# Searching crystals that contain sodium for a target band gap

Which of 11 crystals that contain sodium reaches a band gap of 0.834 eV, within 0.100 eV? We answer by computing candidates in turn with LDA (VWN) in FLEUR. The geometries come from an earlier relaxation with PBE+D3(BJ). We list the candidates together with their known mean atomic masses.

```
candidate   structure  mean atomic mass (u)
NaI          I4_1/amd                 74.95
NaLiNbS2         P3m1                 37.39
NaLiNbO2         P3m1                 30.97
NaI          P6_3/mmc                 74.95
NaTi3Se6        P-3m1                 64.04
NaI         rock salt                 74.95
NaLiNbSe2        P3m1                 56.16
NaI              Cmmm                 74.95
Rb2Na2Br2O     I4/mmm                 56.10
Na2Tl2Br2O     I4/mmm                 90.08
NaBiO2           P4mm                 65.99
```

The choice of candidates follows a trend in earlier results for crystals that contain sodium. There, a higher mean atomic mass mostly comes with a larger band gap. We start with NaI (rock salt), which gives 3.469 eV. The value lies above the target, so we move to a lower mean atomic mass. NaLiNbS2 has 37.39 u and gives 0.000 eV. The result undershoots. A higher mean atomic mass should help, so we take Rb2Na2Br2O (56.10 u). It returns 0.841 eV. The target, 0.834 eV, is thus met by this crystal. In total the search took three runs.